The target is a mean nearest-neighbour distance of 2.6977 Å ± 0.0010 Å for Mg3Cd4Te6Se (Cm). The biaxial strain in the (001) plane is varied, and each setting is evaluated with PBEsol+D3 in SIESTA 5.4.2. No settings other than -2, -1, 0, +1 and +2 % are accessible in the calculations.

At 0 %, the first calculation yielded 2.7083 Å.

As the result is too high and stretching a crystal usually moves its atoms apart, the search was moved accordingly. With −1 %, 2.7031 Å was obtained.

Joining the last two results by a straight line puts the target at roughly −2.0 %. At −2 %, the nearest available setting, the result was 2.6982 Å.

This lies within the tolerance, and the search was completed.